Which of 12 crystals of space group I-4m2 that contain carbon has an elastic constant C33 of 158 GPa, within 8 GPa? Candidates are calculated one by one with PET-OMat-S in UPET. Formation energy of the candidates, from earlier calculations:

| candidate | formation energy (eV/atom) |
|---|---|
| NbMnC | -0.084 |
| TiSi4C5 | -0.174 |
| Si4PbC5 | 0.187 |
| VMnC | -0.209 |
| Ta4CN2 | -0.863 |
| Ge4C | 0.416 |
| Ti2V2CN | -0.798 |
| TiMoC | -0.414 |
| Si6SnC7 | -0.064 |
| GeSn3C2 | 0.689 |
| HfSi2C3 | -0.084 |
| Si5Ge2C3 | 0.189 |

Earlier results on crystals of space group I-4m2 that contain carbon show a trend: where formation energy is higher, elastic constant C33 is mostly lower. Candidates are chosen with this in mind. First candidate: TiMoC. Elastic constant C33: 219 GPa. The result is above target, so VMnC, with a higher formation energy of -0.209 eV/atom, is next. It gives 156 GPa. Match found after two runs: this is the crystal that was sought.